# Finding the pressure that gives Ag5I2F3 (Immm) a target lattice parameter a

The task is to find the pressure that gives Ag5I2F3 (Immm) a lattice parameter a of 3.9404 Å, to within 0.0020 Å. The runs use MACE-MPA-0+D3(BJ) in MACE 0.3.16. Calculations are available only at the following settings: 0, 1.5, 3 and 4.5 GPa.

We start at 0 GPa and obtain 3.9661 Å. So far the result is too high. It is known that pressure usually shortens the lattice parameters. The search therefore continues with 1.5 GPa and obtains 3.9556 Å. From the last two runs, a linear estimate gives about 3.7 GPa. The closest available setting, 3 GPa, yields 3.9410 Å. With this value inside the tolerance, no further runs are needed.

The runs described above are gathered here, with the earliest first.

| pressure (GPa) | a (Å) |
|---|---|
| 0 | 3.9661 |
| 1.5 | 3.9556 |
| 3 | 3.9410 |